This section looks for a crystal among 12 crystals of space group P3m1 whose maximum zone-centre phonon frequency without LO shift is 549.5 cm⁻¹, within 20.0 cm⁻¹. Candidates are calculated one after another with PBEsol in VASP. Already available for all candidates is the mean atomic mass, given in this table.

| candidate | mean atomic mass (u) |
|---|---|
| ScCuS2 | 43 |
| Ga6Sb2AsP3 | 69 |
| CaAlCuSb2 | 75 |
| BaAlGeH | 59 |
| CaBeSeS | 40 |
| MgZn2HgS4 | 60 |
| HfNbMo2N4 | 65 |
| ScAl5N6 | 22 |
| Si2GeC | 35 |
| Ga2InP3 | 58 |
| AgPd2Sn2 | 112 |
| Zn3CdS4 | 55 |

Among crystals of space group P3m1, a higher mean atomic mass has mostly gone with a lower maximum zone-centre phonon frequency without LO shift in earlier results, and the search uses this as a guide.

1. For CaAlCuSb2, the first candidate, the result is 313.6 cm⁻¹.
2. With the result too low, Zn3CdS4 follows, having a lower mean atomic mass of 55 u. It gives 341.9 cm⁻¹.
3. Too low. The search turns to CaBeSeS, whose mean atomic mass of 40 u is lower, and finds 511.8 cm⁻¹.
4. The last two results, joined by a straight line, point to a mean atomic mass near 37 u. Next is Si2GeC, whose mean atomic mass of 35 u is the closest remaining. The result is 706.6 cm⁻¹.

No crystal was found. The search rule, together with the values computed so far, places the wanted mean atomic mass between 35 u and 40 u. None of the candidates not yet computed lies in this window. For reference, the nearest result was that of CaBeSeS: 511.8 cm⁻¹.